At which share of Pt replaced by Pd does the volume per atom of Ni3Pt3SiGe2 (Pm) equal 13.15 Å³, within 0.02 Å³? Calculations with PBEsol in GPAW settle it. Settings are fixed in advance. They are 0, 33.3, 66.7 and 100 %, and runs are possible at these only.

At 33.3 %, the first calculation gives 13.26 Å³. The value is above the target. One run does not show which way to go. So a second run is made at 0 %, giving 13.33 Å³. A linear estimate from the last two runs points to about 86 %. The closest setting that can be used is 100 %. The result there is 13.08 Å³. The last two runs define a straight line. It meets the target near 72 %. The run is made at 66.7 %, the nearest setting, and gives 13.20 Å³. No available setting reaches 13.15 Å³ within the tolerance. The target lies between the results of 66.7 % and 100 %, which are neighbours. Of these, 66.7 % is closer, at 13.20 Å³. The line joining the two results meets the target at about 81 %.

The following table gathers every run from the text. Each appears in the order it was made.

```
share replaced (%)  volume per atom (Å³)
33.3                               13.26
0                                  13.33
100                                13.08
66.7                               13.20
```